At which biaxial strain in the (001) plane does the volume per atom of W (bcc) come to 15.362 Å³, within 0.040 Å³? We answer this with PBE calculations in VASP 6.6.1. We can only run the calculation at -4.5, -3, -1.5 and 0 %.

Our first run is at 0 % and gives 16.149 Å³. With the value too high at this point, the physics helps: stretching a crystal usually gives it more volume. Following that, the next setting is -3 %, which gave 15.583 Å³.

The linear estimate from the last two runs is about -4.2 %. The nearest setting we can use is -4.5 %, and it gives 15.362 Å³. With that, the result is within the tolerance and the search is done.